This run series determines the biaxial strain in the (001) plane at which the volume per atom of Be12Co (I4/mmm) reaches 7.981 Å³, within 0.010 Å³. Each run is a PET-OMat-S calculation in UPET. Calculations are restricted to the settings -1.5, -1, -0.5 and 0 %.

Run one uses -1.5 %. It yields 7.835 Å³.

The current value is too low. It is known that stretching a crystal usually gives it more volume. The search therefore moves to -0.5 %, which gives 7.977 Å³.

This meets the tolerance. The workflow ends the search.